This part of the report searches 8 crystals that contain germanium for one with a minimum direct gap of 0.6 eV, within 0.1 eV, and the minimum direct gap of each candidate is calculated in turn with PBE in CP2K. These calculations start from crystal structures which had been relaxed with r2SCAN+rVV10 beforehand. The following table gives the mean atomic mass of each candidate, which was known before the search.

| candidate | structure | mean atomic mass (u) |
|---|---|---|
| GeBiSb3Te7 | P3m1 | 128.3 |
| HfTi2GeS8 | Pmm2 | 50.3 |
| HfGeSn2O8 | Pmm2 | 51.4 |
| HfSi2GeO8 | Pmm2 | 36.3 |
| GeSnSe2 | P4mm | 87.3 |
| GeBiSb3S7 | P3m1 | 72.6 |
| GeBiSb3Se7 | P3m1 | 100.0 |
| HfTa2GeO8 | Pmm2 | 61.8 |

Since earlier results for crystals that contain germanium show that a higher mean atomic mass generally comes with a smaller minimum direct gap, this was used as a guide in the search.

The first candidate is GeBiSb3Te7, whose minimum direct gap comes out as 0.3 eV.

The value is below the target, so the search moves to a candidate with a lower mean atomic mass. This is GeBiSb3Se7, whose mean atomic mass is 100.0 u, and it gives 0.2 eV.

This does not fit the rule of thumb, since the result for GeBiSb3Se7 is further from the target, which means that more than the mean atomic mass is involved, and the search continues. Since the result is too low, I chose a crystal with a lower mean atomic mass next, namely GeBiSb3S7 (72.6 u), and it gives 0.5 eV.

This meets the target of 0.6 eV within the tolerance, so the search ends with this crystal after three runs.